## Finding the strain along [010] under uniaxial stress that gives TiTa2Si6 (C222) a chosen density

For TiTa2Si6 (C222), we look for the strain along [010] under uniaxial stress that gives a density of 7.52 g/cm³ within 0.01 g/cm³. The density is calculated with PBEsol, using GPAW 26.7.0. The available settings are -3, -2, -1 and 0 %. Values between them cannot be run.

The first run, at -3 %, gives 7.68 g/cm³. At this point the result is too high. It is known that stretching a crystal usually lowers its density. Applying this, the next setting is -1 %, and the run gives 7.57 g/cm³. A straight line through the last two runs reaches the target at about -0.1 %. The nearest available setting is 0 %, and it gives 7.51 g/cm³. This is within the tolerance, so the search ends.